# Selection of a crystal of prescribed ionisation energy from films that contain zinc

We search 10 films that contain zinc for one with an ionisation energy of 4.289 eV within 0.040 eV, calculating ionisation energy with WC in SIESTA 5.4.2 for one candidate at a time. Geometries were taken from a preceding PBE relaxation.

From earlier calculations, the candidates have the following band gaps:

```
candidate         crystal structure    film  band gap (eV)
MgZnO2(11-20)                  P3m1   6.6 Å          2.319
Ba2ZnMoO6(110)                Fm-3m   8.7 Å          1.562
ZnBi(010)                      Pbca   8.1 Å          0.257
CdZnS2(11-20)                   R3m   4.0 Å          2.693
ZnCdTe2(11-20)                 P3m1  11.3 Å          1.612
Mg3ZnO4(11-20)                 P3m1   6.6 Å          2.468
ZnAlInO4(11-20)                 R3m   8.2 Å          1.651
ZnSnO3(0001)                    R-3   4.8 Å          2.519
MgZnCdTe3(11-20)               P3m1   9.1 Å          1.918
Zn5Te3Se2(11-20)                R3m   6.4 Å          2.007
```

Previous results for films that contain zinc establish a tendency for the ionisation energy to be higher where the band gap is larger. The search makes use of this.

Initial candidate: ZnSnO3(0001), with 6.595 eV. This is above the target, so the next candidate has a smaller band gap: ZnBi(010), with a band gap of 0.257 eV. It gives 4.298 eV. The crystal therefore matches the target of 4.289 eV within tolerance, after two runs.